The task is to find, among 15 crystals that contain calcium, one whose effective electron mass is 0.33 mₑ, within 0.02 mₑ. I calculate candidates one by one with LDA in VASP. I relaxed the crystal structures beforehand with r2SCAN, a different method from the one behind these values.

The band gap of each candidate is known from earlier calculations and appears in the table below.

```
candidate      structure  band gap (eV)
CaMg2ZnCd2Se6         Cm           1.30
CaMgC4              Cmmm           1.76
BaCaTi2O6           Amm2           1.98
CaGaAsO           P6_3mc           1.50
CaCu2SnSe3S           Cm           0.36
Ca2SiGeO6          Fm-3m           2.12
Ca2TaAlO6          Fm-3m           3.49
CaInAsO           P6_3mc           0.70
CaPbO3               R-3           1.57
BaSrCa2Sb2O         I4mm           0.57
CaMg2ZnCd2S6          Cm           1.90
Ba2CaTi3O9         P-3m1           1.72
Ca3Mg3N4              C2           0.76
CaMgAlAgS4           I-4           2.01
Ca2MgSe3              Cc           2.71
```

Among crystals that contain calcium, a larger band gap mostly goes with a larger effective electron mass, according to earlier results. That guides which candidate I try.

1. The first candidate is Ca3Mg3N4, with an effective electron mass of 0.17 mₑ.
2. That is too low, so I take a crystal with a larger band gap next: CaGaAsO, whose band gap is 1.50 eV. It gives 0.12 mₑ.
3. With CaGaAsO, the result gets worse instead of better, so the band gap does not settle everything. Since the result lies below the target, I pick Ca2SiGeO6, whose band gap is larger at 2.12 eV. It gives 0.31 mₑ.

This lies within the tolerance, so the search ends with this crystal after three runs.